### Finding the pressure that gives KLaHfTiO6 (F-43m) a chosen mean nearest-neighbour distance

At what pressure does the mean nearest-neighbour distance of KLaHfTiO6 (F-43m) reach 2.108 Å, within 0.001 Å? We answer this with calculations using r2SCAN in VASP. Only the following settings are available for runs: 0, 2, 4, 6 and 8 GPa.

The run at 0 GPa comes first and gives 2.136 Å. Our current result is too high. We know that pressure usually brings the atoms closer together, and this tells us to move to 4 GPa. There the value is 2.122 Å. The linear estimate from the last two runs is about 8.0 GPa. The nearest setting we can use is 8 GPa, and it yields 2.108 Å. Since this is within the tolerance, the search is finished after three runs.